Using LDA in GPAW 26.7.0, we calculate the band gap of 12 crystals of space group R3m that contain sulfur one by one until a value of 0.308 eV, within 0.070 eV, is found. Prior to these calculations, the structures were relaxed with r2SCAN. The mean atomic mass, known beforehand for all candidates, is given in the table below.

| candidate | mean atomic mass (u) |
|---|---|
| MgZnSeS | 50.2 |
| MgZnS2 | 38.5 |
| Zn2SeS | 60.4 |
| RbS3Cl | 43.4 |
| Hg2TeS | 140.2 |
| GeSnSeS | 75.6 |
| ZnHgS2 | 82.5 |
| ZnAlSbS | 61.5 |
| InCdAsS | 83.6 |
| ZnAlPS | 38.8 |
| ZnHgSeS | 94.3 |
| ZnAlAsS | 49.8 |

Among crystals of space group R3m that contain sulfur, a higher mean atomic mass mostly goes with a smaller band gap, according to earlier results. The search uses this trend.

As the first candidate, RbS3Cl has a band gap of 1.463 eV. This is above the target, so a crystal with a higher mean atomic mass is next: InCdAsS, with 83.6 u. It gives 0.000 eV. Drawing a straight line through the last two points gives a mean atomic mass of about 75.1 u for the target. GeSnSeS, with 75.6 u, is the nearest of those left and gives 0.305 eV. It is the crystal that was looked for, and the search ends here.